Finding the right bulk modulus among crystals that contain oxygen

Which of 8 crystals that contain oxygen has a bulk modulus of 75.2 GPa, within 6.0 GPa? We calculate the bulk modulus with PBEsol in VASP 6.6.1, one candidate at a time.

The table below lists the formation energy for every candidate, taken from earlier calculations.

| candidate | structure | formation energy (eV/atom) |
|---|---|---|
| Al2O3 | R-3c | -3.149 |
| LiSnBO4 | I-4 | -2.066 |
| ScAlIn2O6 | R3 | -2.471 |
| BPS3O | P1 | -0.749 |
| ScGaCu2O4 | P-3m1 | -1.896 |
| RbKCu2O4 | Amm2 | -1.050 |
| Ca4SbPO | I4mm | -1.700 |
| MgSe2O5 | C2/c | -1.406 |

Earlier results give us a rule of thumb for crystals that contain oxygen. When the formation energy is higher, the bulk modulus is mostly lower. This guides which candidate we try.

The first candidate is MgSe2O5. Its bulk modulus comes out as 47.5 GPa. The result is too low. We move to a lower formation energy and take ScGaCu2O4 (-1.896 eV/atom). It gives 153.6 GPa. Draw a straight line through the last two results. It reaches the target near a formation energy of -1.534 eV/atom. The closest remaining candidate is Ca4SbPO (-1.700 eV/atom), and it gives 55.5 GPa. After three runs, the search stops here without a match. The results so far, read together with the rule that guided the search, put the wanted formation energy between -1.896 eV/atom and -1.700 eV/atom. None of the untried candidates falls in that range. The closest result was for Ca4SbPO, at 55.5 GPa.